Matching a required band gap within crystals that contain germanium

Using BLYP in Quantum ESPRESSO 7.5, we calculate the band gap of 8 crystals that contain germanium in sequence until one reaches 2.805 eV within 0.200 eV. The crystal structures were relaxed beforehand with PBEsol.

The table lists each candidate with its known mean atomic mass.

```
candidate     structure  mean atomic mass (u)
MgGa2GeN4           I-4                 36.55
Si2GeO6              C2                 24.98
Ba2SrCdSiGe4         Cm                 88.14
Mn2Al2SiGe         P4mm                 44.09
Sr3CdSiGe4           Cm                 77.10
ZrGeO4           I4_1/a                 37.98
Si3Ge4              R3m                 53.54
TiSi2GeN4O2          P1                 26.47
```

Earlier results for crystals that contain germanium show that a higher mean atomic mass mostly goes with a smaller band gap, which guides the choice of candidates.

First, Si3Ge4 is calculated, yielding 0.576 eV. The value is too low. Next comes TiSi2GeN4O2, with a lower mean atomic mass of 26.47 u, giving 2.736 eV. After two runs, this crystal is identified as the one sought.